### Finding the biaxial strain in the (100) plane that gives SrRuO3 (Pnma) the right in-plane stress

The question is which biaxial strain in the (100) plane gives SrRuO3 (Pnma) an in-plane stress of 6.293 GPa, within a tolerance of 0.600 GPa. Each step is a calculation with PBEsol, carried out in VASP 6.6.1. Runs are available at -2.4, -1.2, +1.2 and +2.4 % and at no other settings.

Starting at +1.2 %, the calculation returns 2.962 GPa.

It is known that more stretching needs more tensile stress. Since the value found so far is too low, the search shifts accordingly to +2.4 %, where the result is 5.889 GPa.

This is within the tolerance of the target value, so no further runs are needed.